We look for the strain along [111] under uniaxial stress that brings the density of TiN (rock salt) to 5.644 g/cm³, with a tolerance of 0.004 g/cm³. The calculations use GFN1-xTB as implemented in tblite 0.8.0. Runs are only possible at the following settings: -2, -1, 0, +1 and +2 %.

Our first run is at +2 % and gives 5.557 g/cm³.

It is well established that stretching a crystal usually lowers its density. With the current value too low, the sensible next choice is 0 %, and it yields 5.599 g/cm³.

A linear estimate from the last two results puts the target near -2.1 %. We therefore run at -2 %, the closest available setting, and obtain 5.642 g/cm³.

With the result inside the tolerance around the target of 5.644 g/cm³, the search is complete.

All runs mentioned above appear in the table below, arranged in the order in which they were performed.

| strain (%) | density (g/cm³) |
|---|---|
| 2 | 5.557 |
| 0 | 5.599 |
| -2 | 5.642 |